### Adjusting the pressure to reach a target basal-plane Drude plasma energy in ZrB2 (P6/mmm)

A value of the pressure is looked for at which the basal-plane Drude plasma energy of ZrB2 (P6/mmm) lies within 0.01 eV of 4.69 eV. The calculations are done in the unnamed code with r2SCAN. It should be kept in mind that runs are possible at 0, 2.5, 5 and 10 GPa and at no other settings.

The search is started at 2.5 GPa, where 4.65 eV is obtained.

This value is too low. From a single run it cannot be told in which direction to go, so a second run is made at 10 GPa. It gives 4.75 eV.

By a linear estimate through the last two points, about 5.5 GPa would be needed. The run is therefore made at 5 GPa, the nearest available setting, and gives 4.69 eV.

The target is therefore met within the tolerance, and the search ends here after three runs.